Among 10 crystals of space group R-3, we look for an elastic constant C44 of 37.47 GPa with a tolerance of 4.00 GPa. The elastic constant C44 of each candidate is calculated with SevenNet-0+D3(BJ) in SevenNet 0.13.0, one at a time. Earlier calculations give the mean nearest-neighbour distance of each candidate, as listed below.

| candidate | mean nearest-neighbour distance (Å) |
|---|---|
| Sc4ZrTi2O12 | 2.0047 |
| Sc4Zr3O12 | 2.0705 |
| La2InFeO6 | 2.1050 |
| Li8GeO6 | 1.9096 |
| Lu4Ti3O12 | 1.9954 |
| AlGaIn2O6 | 1.9691 |
| LiBiO3 | 2.1068 |
| GaInO3 | 1.9972 |
| La2LuAlO6 | 2.0456 |
| Sc4Zr2TiO12 | 2.0514 |

Earlier results for crystals of space group R-3 show that those with a larger mean nearest-neighbour distance mostly have a lower elastic constant C44. This rule guides the choice of the next candidate.

The first calculation is for Sc4Zr3O12 and gives 100.35 GPa.

This is too high, so the next candidate should have a larger mean nearest-neighbour distance. We take LiBiO3, whose mean nearest-neighbour distance is 2.1068 Å. It gives 13.99 GPa.

Linear estimate from the last two results: mean nearest-neighbour distance about 2.0969 Å. The nearest remaining candidate, La2InFeO6 at 2.1050 Å, gives 18.88 GPa.

No crystal was found. To see why the search stops, compare two facts. First, the results so far and the search rule require a mean nearest-neighbour distance between 2.0705 Å and 2.1050 Å. Second, none of the candidates not yet tried lies in that range. The result nearest to the range was 18.88 GPa, for La2InFeO6.